Among 10 crystals that contain indium, the aim is to find a crystal with a band gap of 0.724 eV, within 0.050 eV. The calculations use PBEsol in SIESTA 5.4.2 and treat one candidate at a time. For each candidate, the volume per atom is already known from earlier calculations and is given below.

```
candidate          volume per atom (Å³)
AlGaInN3 (Cm)                     12.48
GaInCdO4 (R3m)                    12.99
Sc3InN4 (Pmmm)                    11.61
Y4Sc2GaInN8 (Cm)                  12.90
Ga2In2SbP3 (Amm2)                 25.12
ScInO3 (P3m1)                     11.79
InHgSnO4 (Pmc2_1)                 13.85
BaIn2 (Imma)                      31.48
Al2GaIn4BSb8 (Cm)                 30.49
In2GeTe4 (I-4m2)                  30.21
```

Since earlier results for crystals that contain indium show that those with a larger volume per atom mostly have a smaller band gap, the volume per atom of each candidate offered a guide to where its band gap would lie.

The search starts with In2GeTe4, which gives a band gap of 0.000 eV.

With the value too low, a candidate with a smaller volume per atom follows. Ga2In2SbP3, whose volume per atom is 25.12 Å³, gives 0.000 eV.

The result is too low. Turning to a smaller volume per atom, the next candidate is GaInCdO4 (12.99 Å³), which gives 0.598 eV.

The result lies below the target. The next candidate therefore has a smaller volume per atom: ScInO3, at 11.79 Å³, which gives 2.013 eV.

According to a straight line through the last two results, a volume per atom of about 12.88 Å³ should meet the target. The closest of the remaining crystals is Y4Sc2GaInN8, with 12.90 Å³, which gives 0.690 eV.

This matches the target of 0.724 eV, so the search stops with this crystal.